The task here is to find, among 11 crystals of two elements, a crystal whose shear modulus is 96 GPa within 3 GPa. Each candidate is calculated in turn with HSE06 in the unnamed plane-wave code. For each candidate, the volume per atom is already known from earlier calculations, and we list it below.

| candidate | structure | volume per atom (Å³) |
|---|---|---|
| V2In | I4/mmm | 15.7 |
| Cu3N | ReO3 type | 13.9 |
| TiAl | P4/mmm | 16.0 |
| TiO2 | Fd-3m | 23.9 |
| ZnTe | R3m | 29.0 |
| AuSi | NiAs type | 17.9 |
| AlAg | WC type | 16.7 |
| WSi2 | I4/mmm | 13.4 |
| ZnO | wurtzite | 11.9 |
| CoPt3 | Cu3Au type | 14.6 |
| FeSn | CsCl type | 14.5 |

The search is guided by a trend seen in earlier results for crystals of two elements, namely that those with a larger volume per atom mostly have a lower shear modulus. Starting with TiO2, we obtain a shear modulus of 19 GPa. Since the value is too low, we choose AlAg, which has a smaller volume per atom of 16.7 Å³. The calculation yields 38 GPa. The result lies below the target, and we therefore turn to a crystal with a smaller volume per atom: WSi2, whose volume per atom is 13.4 Å³. It gives 215 GPa. From a straight line through the two latest results, the target should be near a volume per atom of 15.6 Å³. The nearest candidate left is V2In, at 15.7 Å³, with a result of 96 GPa. Since the result falls within the tolerance, the search ends with this crystal.